## A worked example: strain along [1-100] under uniaxial stress and the volume per atom of Li5NCl2 (R-3m)

Here we search for one setting. What strain along [1-100] under uniaxial stress brings the volume per atom of Li5NCl2 (R-3m) to 13.634 Å³? We accept any result within 0.010 Å³. The runs use UPET 0.3.1 with PET-MAD-S 1.6. We can only run the calculation at a fixed set of settings. These are -1.5, -0.75, 0, +0.75 and +1.5 %.

The first run is at −0.75 %. It gives 13.538 Å³. So far the value is too low. Since stretching a crystal usually gives it more volume, the search moves to +0.75 %. That run gives 13.668 Å³. We have the target trapped between −0.75 % and +0.75 %. The next run goes in the middle ground, at 0 %. It returns 13.603 Å³. So the available settings are not fine enough. The target of 13.634 Å³ falls between the results for 0 % and +0.75 %, two neighbours, and both miss. The closer result is for 0 %: 13.603 Å³. A linear estimate places the target at about +0.36 %.